Searching among crystals that contain calcium for a prescribed formation energy

Calculations with PBEsol in VASP 6.6.1 are performed on one candidate at a time to find which of 16 crystals that contain calcium has a formation energy of -0.879 eV/atom, within 0.080 eV/atom.

For each candidate, the volume per atom obtained in earlier calculations is given in the table below.

| candidate | volume per atom (Å³) |
|---|---|
| CaTi2SnO6 (Fm-3m) | 11.634 |
| CaRuO3 (Cmcm) | 10.935 |
| Ca4BiAs (I4mm) | 29.326 |
| CaHF (half-Heusler) | 13.105 |
| SrCaC2O6 (R-3) | 13.174 |
| CaZrTiPbO6 (Pm) | 13.318 |
| Ca2TiNbO6 (P4/mmm) | 12.038 |
| CaAg2SiO4 (I-42m) | 13.206 |
| Ca3TaO4 (Pm-3m) | 12.334 |
| CaHfSnPbO6 (F-43m) | 13.445 |
| Ca3SbP (Pmm2) | 33.669 |
| Ca2TiMoO6 (P4/mmm) | 11.685 |
| CaTi2S4 (C2/m) | 19.459 |
| Ca2MgS3 (Cc) | 27.426 |
| CaIn2SiGe (I4mm) | 23.515 |
| Ca2Zn2SO3 (Pmm2) | 13.800 |

For crystals that contain calcium, it is known from earlier results that the formation energy is mostly higher where the volume per atom is larger. This relation served as a guide in the search.

For CaTi2S4, the first crystal calculated, the formation energy comes out as -1.646 eV/atom. The value is too low, and Ca2MgS3, having a larger volume per atom of 27.426 Å³, is therefore examined. It gives -1.708 eV/atom. The value for Ca2MgS3 does not follow the rule of thumb and lies further from the target. Other factors besides the volume per atom must therefore play a role, and the search goes on. To raise the result, a crystal with a larger volume per atom is selected: Ca3SbP (33.669 Å³). Its calculation yields -0.885 eV/atom. The target of -0.879 eV/atom is reached within the tolerance, and the search was completed after three runs with this crystal.